This brief looks among 12 crystals of space group P3m1 for one with a minimum optical phonon frequency of 12.81 cm⁻¹, with a tolerance of 3.00 cm⁻¹. Runs use MACE-MPA-0 in MACE, one candidate at a time.

For each candidate, the bulk modulus is already known from earlier calculations:

```
candidate   bulk modulus (GPa)
Si3Sn13                   44.5
TaGaGeC                   85.6
In3SbP2                   53.3
ZrMoCN                   235.5
Ta3Nb3V2N8               321.7
Mg6TeSe3S2                46.9
NiCuRu2                  209.6
LaCeO3                   103.9
Si6GePb2C7               114.0
NbSi3Ge2C2               130.0
GaB2P3                   109.5
CdGeN2                   117.8
```

For crystals of space group P3m1, earlier results show bulk modulus and minimum optical phonon frequency mostly rising together: a higher bulk modulus usually means a higher minimum optical phonon frequency. I pick candidates accordingly.

The search begins with TaGaGeC, with a minimum optical phonon frequency of 31.89 cm⁻¹. Too high. I pick Mg6TeSe3S2, with a lower bulk modulus of 46.9 GPa, and get 29.47 cm⁻¹. The result is above the target. Next is Si3Sn13, whose bulk modulus is lower at 44.5 GPa. It gives 13.52 cm⁻¹. That puts it within the tolerance of the target, so this is the crystal sought, found after three runs.